Among 13 crystals of space group R-3, one with an effective hole mass of 2.80 mₑ, within 0.08 mₑ, is sought. Calculations with mBJ in VASP 6.6.1 are run one candidate at a time. The structures used here were relaxed with r2SCAN before these calculations were made. We start from known values of the band gap. Earlier calculations give them for all candidates, as listed below.

| candidate | band gap (eV) |
|---|---|
| CaZnC2O6 | 6.61 |
| ScCu3Se3 | 1.19 |
| CaHgC2O6 | 4.08 |
| InTlB2O6 | 3.15 |
| La2TiSnO6 | 1.52 |
| SiSn3O8 | 2.68 |
| AlInS3 | 2.51 |
| AlInSe3 | 1.02 |
| In6WO12 | 4.04 |
| WSeO6 | 2.17 |
| WSe3O12 | 2.21 |
| NaY2FeO6 | 1.78 |
| AlInO3 | 4.44 |

Earlier results for crystals of space group R-3 show a trend. Those with a larger band gap mostly have a larger effective hole mass. We use this to guide the choice. The first candidate is CaHgC2O6. Its effective hole mass comes out at 2.19 mₑ. The result is below the target. The next choice is AlInO3, with a larger band gap of 4.44 eV. It gives 2.52 mₑ. This is too low, so the next candidate has a larger band gap: CaZnC2O6, with 6.61 eV. It gives 2.72 mₑ. This crystal meets the target. The search took three runs.